Determination of the biaxial strain in the (110) plane that yields a prescribed mean nearest-neighbour distance in Si3N4 (Fd-3m)

Calculations with PET-OMAD-S in UPET are used to find the biaxial strain in the (110) plane for which Si3N4 (Fd-3m) attains a mean nearest-neighbour distance of 1.7958 Å, to within 0.0020 Å. The settings considered here are restricted to -1.6, -0.8, 0, +0.8 and +1.6 %.

The search is begun at -1.6 %, where 1.7868 Å is found. It is known that stretching a crystal usually moves its atoms apart. With the current value too low, the calculation was therefore repeated at 0 %, which yielded 1.8068 Å. From a straight line through the two most recent results, the target is expected at about -0.88 %. The run is made at -0.8 %, the nearest available setting, and gives 1.7966 Å. With this value, the target of 1.7958 Å is met within the tolerance, so the search was ended after three runs.